## Target electron affinity: a search among films that contain lead

This workflow searches 9 films that contain lead for an electron affinity of 4.327 eV, accepting results within 0.040 eV. Each candidate is calculated in turn with SCAN in VASP. The crystal structures were relaxed beforehand with PBE. Values of band gap from earlier calculations are available for all candidates:

| candidate | crystal structure | film | band gap (eV) |
|---|---|---|---|
| Sn4PbTe5(110) | I4/mmm | 9.7 Å | 0.400 |
| Pb4SeS3(10-10) | R-3m | 6.2 Å | 0.501 |
| PbSe(001) | rock salt | 12.4 Å | 1.251 |
| PbSnS2(11-20) | R-3m | 8.4 Å | 1.313 |
| SnPbSe2(100) | P4/nmm | 6.5 Å | 0.611 |
| PbCO3(010) | Pnma | 5.2 Å | 4.106 |
| PbS(110) | rock salt | 10.6 Å | 0.213 |
| Pb2SeS(11-20) | R-3m | 10.8 Å | 0.260 |
| Ge2PbTe3(11-20) | – | 13 Å, Pb at the surface | 0.497 |

In earlier results for films that contain lead, crystals whose band gap is larger mostly have an electron affinity that is smaller. This trend steers the search. The search starts with Sn4PbTe5(110). Its electron affinity comes out at 3.896 eV. As the value falls short of the target, a crystal with a smaller band gap is chosen next. This is PbS(110), at 0.213 eV, and the result is 4.335 eV. That matches the target within the tolerance, and the search stops.